Among 8 crystals that contain oxygen, one with an electronic permittivity of 6.63, within 0.10, is sought. Calculations with PBE in VASP are run one candidate at a time.

For each candidate, earlier calculations provide the minimum direct gap. These values are given in the table.

```
candidate  structure  minimum direct gap (eV)
Si2N2O          Imm2                      4.7
KLiSO4          P6_3                      5.4
YNbO4          P-4m2                      2.1
Ba2MgWO6       Fm-3m                      2.9
Si3SnO8         C2/m                      3.1
ScTaSn2O6       Pmm2                      2.1
TaBiO4          Cmmm                      1.8
AlGa3O6           R3                      3.2
```

Earlier results for crystals that contain oxygen show a trend. Those with a larger minimum direct gap mostly have a lower electronic permittivity. We use this to guide the choice.

For Si3SnO8, the first candidate, the calculated electronic permittivity is 3.78.

This is under the target. Next is TaBiO4, with a smaller minimum direct gap of 1.8 eV. The result is 6.71.

The value fits the target within the tolerance. The search ends after two runs.